Out of 13 crystals that contain nitrogen, we want the one with an effective hole mass of 0.44 mₑ, give or take 0.04 mₑ. Each candidate gets its own r2SCAN run in VASP 6.6.1.

Earlier calculations gave the band gap for every candidate. The table lists them.

```
candidate   structure  band gap (eV)
InAlN2            R3m            1.2
LaHfNO2          Pmma            1.7
GaInBN3          Imm2            1.4
SrGe6N8          Imm2            3.4
LaAlInN3         P3m1            0.9
ScAl2CNO         R-3m            0.4
YSc4AlN6         C2/m            0.6
Al2InBN4           Cm            2.5
YScIn2N4         P4mm            1.0
YScAlInN4          Pm            1.8
Al2GaIn5N8         Cm            0.9
Sc6GaInN8          C2            1.3
Ti5SiN8         F-43m            0.7
```

Earlier results on crystals that contain nitrogen tell us something. Band gaps and effective hole masses mostly rise together there. A larger band gap points to a larger effective hole mass. That guides the search.

1. First candidate: SrGe6N8. Result: 1.35 mₑ.
2. Above target. Next is LaHfNO2, whose band gap is smaller, at 1.7 eV. We get 0.64 mₑ.
3. A linear estimate from the last two results says: band gap near 1.2 eV. The nearest candidate left is InAlN2, with 1.2 eV. Result: 0.42 mₑ.

This crystal fits. The search ends here.